At which thickness of a film with (11-20) faces does the work function of ScNb (WC type) reach 3.332 eV, within 0.009 eV? To answer this I ran calculations with PBEsol+SOC in GPAW. Before these calculations, the structures were relaxed with PBE. As it stands, we can compute results at 4.6, 6.1, 7.7 and 9.2 Å and at no other settings.

The first run, at 7.7 Å, gave 3.195 eV.

Since the value was too low and the direction was not yet known, I made a second run at 6.1 Å, obtaining 3.200 eV.

The value moved toward the target without reaching it. Continuing in the same direction, the run at 4.6 Å gave 3.338 eV.

As this is within the tolerance, no further runs were needed. The search took three runs in total.